Which of 17 crystals that contain gallium has a shear modulus of 88.01 GPa, within 4.00 GPa? Candidates are calculated one by one with MACE-MPA-0 in MACE 0.3.16.

Candidates and their formation energy, from earlier calculations:

\begin{tabular}{lr}
\hline
candidate & formation energy (eV/atom) \\
\hline
Al4GaInN6 (Cm) & -1.03 \\
GaNi3Hg2 (P4/mmm) & 0.01 \\
GaPt3 (Cu3Au type) & -0.44 \\
Al2Ga2SbAs2P (Cm) & -0.35 \\
GaPb2 (I4/mmm) & 0.05 \\
SrAlGaTe4 (I222) & -0.81 \\
GaSn11 (Cm) & 0.03 \\
Al3Ga2As3P2 (R3m) & -0.47 \\
Ga3AlAs4 (P-43m) & -0.39 \\
SmGa2FeNi (I-4m2) & -0.40 \\
Al5Ga3As7P (Cm) & -0.45 \\
Ga2InBiO6 (P-3m1) & -1.73 \\
GaIn2AsN2 (Imm2) & -0.06 \\
Sc8GaInN10 (P-1) & -1.52 \\
Sc3GaN (Pm-3m) & -1.19 \\
GaInSbN (P3m1) & 0.07 \\
TiGa (P4/mmm) & -0.48 \\
\hline
\end{tabular}

Among crystals that contain gallium, those with a higher formation energy mostly have a lower shear modulus, according to earlier results. The choice follows that. The first candidate is Al3Ga2As3P2. Its shear modulus comes out as 38.26 GPa. To bring the value up, the next candidate has a lower formation energy: Sc3GaN (-1.19 eV/atom). It returns 89.53 GPa. That matches 88.01 GPa within the tolerance, so this is the crystal.